Thickness of a film with (0001) faces as a means of setting the electron affinity of Al2O3 (R-3c)

We determine the thickness of a film with (0001) faces at which the electron affinity of Al2O3 (R-3c) reaches 1.400 eV to within 0.009 eV, using HSE06@PBE calculations performed with GPAW. Structural relaxation preceded the present calculations and was carried out with PBEsol. Calculations could be carried out only at 6.5, 8.7, 10.8 and 13 Å.

We begin at 10.8 Å, which gives 1.355 eV. Because the value is too low and one run alone does not reveal which way to proceed, a second calculation at 8.7 Å is carried out. It returns 1.399 eV. This value lies within the tolerance, and the search therefore ends after two runs.